Goal: find the thickness of a film with (11-20) faces at which the minimum direct gap of HgSnCO (R3m) equals 1.13 eV to within 0.04 eV. Method: r2SCAN calculations in the unnamed code. The structures used here are not relaxed with the same method. They were relaxed earlier with PBE. Only the following settings can be used in a run: 3.6, 7.2, 10.9 and 14.5 Å.

Run 1 is at 7.2 Å and gives 0.91 eV. Too low. A single run does not say which way to change the setting, so the next run is at 10.9 Å. It gives 0.55 eV. That step was in the wrong direction. A run at 3.6 Å, on the other side, gives 1.15 eV. The result meets the target of 1.13 eV within the tolerance. The search stops here.